Which strain along [001] under uniaxial stress gives the wanted volume per atom for YN (rock salt)

This search looks for the strain along [001] under uniaxial stress that gives YN (rock salt) a volume per atom of 14.667 Å³. The tolerance is 0.010 Å³. Each run uses r2SCAN in the unnamed code. Only -1, 0, +1 and +2 % can be used. Other settings are not available for runs.

The opening run uses +2 %. It yields 14.844 Å³. The value so far is too high. It is known that stretching a crystal usually gives it more volume. The next setting is therefore 0 %. It gives 14.668 Å³. That is close enough to 14.667 Å³. No further runs are needed.